We look for a crystal among 12 crystals that contain gold with a density of 5.8 g/cm³, to within 0.4 g/cm³. Each run covers one candidate, with PBEsol in VASP. The candidates and their known mean atomic masses are listed below.

```
candidate,structure,mean atomic mass (u)
CsAuBr3,I4/mmm,114
AuRu,CsCl type,149
Zn3In2Au3,P1,127
CuAu,R-3m,130
In2Au,antifluorite,142
La4AgAu3Sb8,P-42m,139
Sc2Au,antifluorite,96
Ga3Au10Sn3,P1,158
LiAlAu,P6_3/mmc,77
Na2Au,I4/mcm,81
Li2AuI3,P-3m1,99
ZnAu,CsCl type,131
```

Earlier results show that for crystals that contain gold the mean atomic mass and the density mostly rise together: a higher mean atomic mass, a higher density. The choice follows this rule.

The first calculation, for La4AgAu3Sb8, gives 9.1 g/cm³.

Since the value is too high, we pick CsAuBr3, whose mean atomic mass is lower at 114 u. The result is 5.7 g/cm³.

The target of 5.8 g/cm³ is met, and the search ends with this crystal.